We searched 15 crystals of space group Cm for a band gap of 1.0 eV (within 0.2 eV). The band gap of each candidate was computed in turn with HSEsol in VASP. Before the calculations reported here, each structure was relaxed with PBEsol. The mean atomic mass is already known for every candidate and is listed below.

| candidate | mean atomic mass (u) |
|---|---|
| SiSn | 73.40 |
| Al3Ga2InP6 | 43.42 |
| ScInN2 | 46.95 |
| Mg2ZnHgTe2S2 | 79.24 |
| Al3Ga2In3N8 | 42.31 |
| Na2Li2VInO6 | 26.80 |
| Mg6BiAs3 | 57.96 |
| La2SiGeO7 | 44.59 |
| Sc2AlInN4 | 35.97 |
| Sc2SiGeO7 | 27.51 |
| InAlN2 | 42.45 |
| CsRbK2Se6 | 77.04 |
| Y2SiGeO7 | 35.50 |
| HfTi3O8 | 37.51 |
| ScGa2In3N6 | 51.08 |

For crystals of space group Cm, earlier results indicate that the band gap is mostly smaller where the mean atomic mass is higher. We rely on this when choosing candidates.

Calculating SiSn first, we find a band gap of 0.3 eV. Since the value is too low, the next candidate should have a lower mean atomic mass. We chose Mg6BiAs3, with 57.96 u, and found 1.1 eV. That result lies within the tolerance, which makes this crystal the one sought. The search took two runs in total.